Screening crystals that contain nickel by volume per atom

We have 13 crystals that contain nickel and want one whose volume per atom is 10.587 Å³, give or take 0.200 Å³. We calculate the volume per atom for one candidate after another with AM05 in VASP.

We already know the mean atomic mass of every candidate, so we list it here:

| candidate | mean atomic mass (u) |
|---|---|
| CoNiCu3Pt (P4mm) | 83.89 |
| Ni3CuSn2 (P-6m2) | 79.51 |
| YNi2P2 (I4/mmm) | 53.65 |
| Mn2Ni5Pt (P4/mmm) | 74.80 |
| AlNi (CsCl type) | 42.84 |
| MnNi3 (Cu3Au type) | 57.75 |
| NiC (rock salt) | 35.35 |
| FeNiSb (half-Heusler) | 78.77 |
| NiO (R-3m) | 37.35 |
| ZnNiCu2 (P4/mmm) | 62.79 |
| Al2CoNi (P4/mmm) | 42.90 |
| Ni3Cu3Sn2 (P-6m2) | 75.52 |
| Ni2B (I4/mcm) | 42.73 |

Earlier results for crystals that contain nickel show that those with a higher mean atomic mass mostly have a larger volume per atom. We use that to pick which candidate to try.

The first candidate is ZnNiCu2, which gives 11.414 Å³.

Too high. We move to a lower mean atomic mass and take MnNi3, whose mean atomic mass is 57.75 u. It gives 10.718 Å³.

So this is the crystal we are looking for, and we stop after two runs.